Using CP2K 2026.2 with PBE, runs for TiO2 (P4_2/mnm) at different values of biaxial strain in the (001) plane are made until the volume per atom comes within 0.03 Å³ of 11.03 Å³. We can run at -1.2, 0, +1.2 and +2.4 %, with nothing in between.

At 0 %, the first calculation returns 10.66 Å³. Result too low at this point. It is known that stretching a crystal usually gives it more volume. Following that, +2.4 % was tried and gave 11.03 Å³. Close enough to 11.03 Å³. Done after two runs.